At which biaxial strain in the (100) plane does Fe2Co3Pt2 (I4/mmm) reach a density of 12.56 g/cm³, within 0.04 g/cm³? We answer this with MACE-MPA-0 calculations in MACE. Any run has to use one of -1.5, 0, +1.5 and +3 %.

The first run, at +1.5 %, gives 12.28 g/cm³.

The value so far is too low. Since stretching a crystal usually lowers its density, the next run uses -1.5 %, which gives 12.80 g/cm³.

Linearly, the last two runs point to about -0.1 %. Running at 0 %, the nearest available, yields 12.55 g/cm³.

This lies within the tolerance of the target, so the search ends after three runs.